The question: at which share of Ga replaced by In does the density of Ga3AsP2 (Cc) reach 4.97 g/cm³, within 0.02 g/cm³? Calculations with r2SCAN in the unnamed code answer it. Runs are available only at 0, 33.3, 66.7, 83.3 and 100 %.

We begin at 0 %. The result is 4.55 g/cm³. The search starts at the edge of the range of settings. That first value is already too low. So every remaining candidate lies on one side. Next comes 33.3 %. The result is 4.76 g/cm³.

A linear estimate from the last two runs points to about 67 %. The closest setting we can use is 66.7 %. The result there is 4.91 g/cm³. By a linear estimate, the target lies at about 80 %. The nearest setting available is 83.3 %, which yields 4.96 g/cm³. This falls within the tolerance. No further runs are needed.